### TaNb3As2N2 (Cm): the pressure required for a given lattice parameter c

For TaNb3As2N2 (Cm), the pressure was sought at which the lattice parameter c equals 6.622 Å, within 0.002 Å. The answer was obtained from PET-OMat-S calculations in UPET. No runs can be made at settings other than 0, 1.5, 3 and 4.5 GPa.

The search was started at 0 GPa, where 6.661 Å was obtained. It is known that pressure usually shortens the lattice parameters. With the current value too high, the search was therefore moved to 1.5 GPa, where 6.648 Å was found.

A straight line through the last two runs reaches the target at about 4.5 GPa. The nearest available setting, 4.5 GPa, was run next and gave 6.622 Å. The tolerance is met by this value, so the search was concluded.